Finding a set Young's modulus among crystals of space group P31m that contain nitrogen

The question is which of 9 crystals of space group P31m that contain nitrogen reaches a Young's modulus of 408 GPa, within 10 GPa. Each candidate is calculated in turn, with PBEsol in the unnamed plane-wave code. Known values of volume per atom from earlier calculations are given in the table for each candidate.

\begin{tabular}{lr}
\hline
candidate & volume per atom (Å³) \\
\hline
Ga6PN5 & 12.583 \\
Ga6P5N & 18.345 \\
B6PN5 & 6.776 \\
Zr2TiZn3N6 & 11.563 \\
Al6PN5 & 11.722 \\
Sc3Al3Ga5BN12 & 11.282 \\
In6AsN5 & 17.100 \\
B6P5N & 10.481 \\
GaIn5N6 & 14.714 \\
\hline
\end{tabular}

The choice uses a trend seen before in crystals of space group P31m that contain nitrogen. Crystals of this kind with a larger volume per atom mostly have a lower Young's modulus.

The first candidate, Ga6P5N, gives 142 GPa. The result is too low. Next is a crystal with a smaller volume per atom: Ga6PN5, with 12.583 Å³. It gives 229 GPa. Too low. So the next candidate has a smaller volume per atom. This is B6P5N, at 10.481 Å³. Result: 405 GPa. It matches 408 GPa within the tolerance. The search ends with this crystal.